This section describes a search among 15 crystals that contain germanium for a mean nearest-neighbour distance of 2.489 Å (tolerance 0.020 Å). Candidates were calculated sequentially with optB88-vdW in VASP. The candidates and their known mean atomic mass are as follows.

| candidate | mean atomic mass (u) |
|---|---|
| Si3Ge (P2/m) | 39.2 |
| Ge7Sn3C2 (Cm) | 74.0 |
| GeSn (zinc blende) | 95.7 |
| SiGe (Cm) | 50.4 |
| GeSnSe3S (Pm) | 76.7 |
| Sc2GeTe4 (R3m) | 96.1 |
| In2GeTe4 (R3m) | 116.1 |
| Si2Ge3Sn3 (Fmm2) | 78.8 |
| SiGe (P3m1) | 50.4 |
| Si2Ge3Sn (Imm2) | 65.5 |
| Ni4Si3Ge (Pm) | 49.0 |
| RuMoGe2 (P2_1) | 85.6 |
| TaW2Si3Ge3 (I4mm) | 94.5 |
| GeBiSbSe4 (I-4m2) | 102.8 |
| Pd2PtRuGe4 (Pm) | 99.9 |

For crystals that contain germanium, earlier calculations indicate that the mean nearest-neighbour distance is mostly larger where the mean atomic mass is higher. This relation informed the order in which candidates were examined. The first calculation, for Ni4Si3Ge, yields a mean nearest-neighbour distance of 2.302 Å. The value lies below the target. The next candidate, Ge7Sn3C2, has a higher mean atomic mass of 74.0 u and yields 2.307 Å. The result is under the target, so we moved to TaW2Si3Ge3, a crystal with a higher mean atomic mass (94.5 u). Its value is 2.676 Å. A linear estimate from the two most recent results places the target near a mean atomic mass of 84.1 u. The nearest remaining candidate is RuMoGe2, with 85.6 u, which yields 2.495 Å. This is the crystal sought, identified after four runs.